# Biaxial strain in the (001) plane needed for a chosen minimum direct gap in Si3Ge3N8 (Cc)

Goal: find the biaxial strain in the (001) plane that gives Si3Ge3N8 (Cc) a minimum direct gap of 3.299 eV, to within 0.030 eV. Each run is a PBE calculation in VASP. The available settings are -0.75, 0, +0.75 and +1.5 %. No other settings can be run.

We start at +1.5 %. The result is 2.799 eV.

After a first run at the end of the range that came out too low, only one direction is left. 0 % gives 3.158 eV.

From the last two runs, a straight line hits the target at roughly -0.59 %. At -0.75 %, the closest setting, the result is 3.312 eV.

This is within the tolerance, so the search ends.

Below is the full list of runs, in the order they were made.

```
strain (%)  minimum direct gap (eV)
1.5                           2.799
0                             3.158
-0.75                         3.312
```